### Finding the thickness of a hydrogen-capped film with (110) faces that gives C (diamond) a chosen minimum direct gap

This section determines the thickness of a hydrogen-capped film with (110) faces that brings the minimum direct gap of C (diamond) to 2.63 eV within 0.03 eV. The calculations use RPBE in Quantum ESPRESSO. The geometries rest on PBEsol, with which we relax each crystal before the calculations reported here. Our calculations admit no settings other than 3.8, 5, 6.3 and 7.5 Å.

We start the search at 6.3 Å, which gives 2.15 eV.

The value falls short of the target, and one point alone gives no direction. We therefore run at 7.5 Å and find 2.05 eV.

The last run lies further from the target than the one before, so we cross to 5 Å. It returns 2.25 eV.

The last change points the right way without reaching the target, so we push on to 3.8 Å. There we find 2.64 eV.

This meets the target 2.63 eV within the tolerance and ends the search after four runs.